For Zn3CdHgS5 (R3m), I searched for the biaxial strain in the (0001) plane that gives an in-plane stress of 1.775 GPa, within 0.200 GPa. The runs used PBEsol in VASP 6.6.1. The runs are limited to -1.6, -0.8, +0.8 and +1.6 %.

At -0.8 %, the first result is -0.958 GPa. The current value is too low. The relevant fact here is that more stretching needs more tensile stress. Following it, the next setting is +1.6 %. That run gives 1.805 GPa. That result meets the target within the tolerance. No further runs are needed. By interpolation between the runs, 1.775 GPa falls at about +1.574 %.